Question: at which number of layers does the ionisation energy of SnS2 (CdI2 type) reach 6.76 eV, within 0.01 eV? Answered by calculations with PBEsol+D3(BJ) in GPAW. Structures: relaxed with PBE+D3(BJ) before these calculations. Settings that can be run are limited to 1, 2, 3 and 4 layers.

Initial setting 2 layers. Result: 6.73 eV.

Below target. To find the direction, a second run at 1 layer: 6.76 eV. The target was 6.76 eV, and this result is within tolerance. Done.